### Search over strain along [001] under uniaxial stress for a wanted density of Ge3SnO8 (Cmmm)

The strain along [001] under uniaxial stress at which the density of Ge3SnO8 (Cmmm) reaches 6.494 g/cm³, within 0.004 g/cm³, was determined by calculations with r2SCAN+D3(BJ) in VASP 6.6.1. Calculations are restricted to the settings -4.5, -3, -1.5 and 0 %, and no others can be run.

At 0 %, the first run gave 6.436 g/cm³. Because the result so far was too low and stretching a crystal usually lowers its density, -1.5 % was chosen next. It gave 6.465 g/cm³. A linear estimate from the last two runs puts the target at about -3.0 %, so the nearest setting available, -3 %, was used next. It gave 6.495 g/cm³. This lies within the tolerance, and the search was stopped after three runs.